### Finding the biaxial strain in the (010) plane that gives Fe3Co4Pd4Pt (Pmm2) a set density

EAM calculations in LAMMPS 22 Jul 2025 are used to find the biaxial strain in the (010) plane at which Fe3Co4Pd4Pt (Pmm2) has a density of 11.128 g/cm³, to within 0.009 g/cm³. Runs are limited to -2.25, -1.5, -0.75 and 0 %.

First run at 0 %: 11.016 g/cm³. The value so far is too low. Since stretching a crystal usually lowers its density, the next setting is −1.5 %, which gives 11.134 g/cm³. This meets the target within the tolerance, and no further runs are needed. Interpolated, the setting for exactly 11.128 g/cm³ is about −1.424 %.